**Which isotropic strain brings the energy above the undeformed crystal of CdSe (wurtzite) to a set value?**

We look for the isotropic strain that brings the energy above the undeformed crystal of CdSe (wurtzite) to 35 meV/atom, with a tolerance of 2 meV/atom. Each run uses LDA in the unnamed code. You can run the calculation only at +0.6, +1.2, +1.8, +2.4 and +3 %.

At +0.6 %, the first calculation yields 2 meV/atom.

So far the result is too low. We know that the energy rises as the crystal is deformed further. This tells us which side to search, and the next run uses +1.2 %, which gives 6 meV/atom.

The result approaches the target without reaching it, so +1.8 % comes next and gives 13 meV/atom.

Still short of the target, you push on to +2.4 %. The result is 23 meV/atom.

The direction is right and the step too small. A run at +3 %, further on, gives 35 meV/atom.

With this result the search is complete.